The biaxial strain in the (100) plane that gives Cd2SnO4 (Pbam) a chosen band gap

This entry records a search for the biaxial strain in the (100) plane at which Cd2SnO4 (Pbam) attains a band gap of 1.175 eV to within 0.008 eV, using r2SCAN+SOC in the unnamed code. Calculations for this entry are available only at -2.4, -1.2, 0, +1.2 and +2.4 %.

At −2.4 %, the starting point, the calculation yields 1.210 eV. Too high at the extreme setting, so the next run moves inward. At 0 % the result is 1.131 eV. By a linear estimate from the last two runs, the target should lie near −1.3 %. Using the closest available setting, −1.2 %, gives 1.177 eV. With this the result falls inside the tolerance, so no further runs are needed.